The question here is which strain along [001] under uniaxial stress gives AlAgB4C4 (P2/m) a transverse strain of -0.23 %, within 0.02 %, and we settled it with PBE calculations in VASP. The available runs are restricted to -1, -0.5, +0.5 and +1 %, and intermediate settings were not computed.

At -0.5 %, the starting point, the result is 0.11 %. It is known that a crystal that is stretched in one direction usually shrinks across it. As the value so far is too high, the search turned to +0.5 %, where the result was -0.11 %. A linear estimate from the last two runs points to about +1.05 %. We used +1 %, as near to this as possible, and found -0.23 %. The target is reached at +1 %, with a value of -0.23 %, after three runs.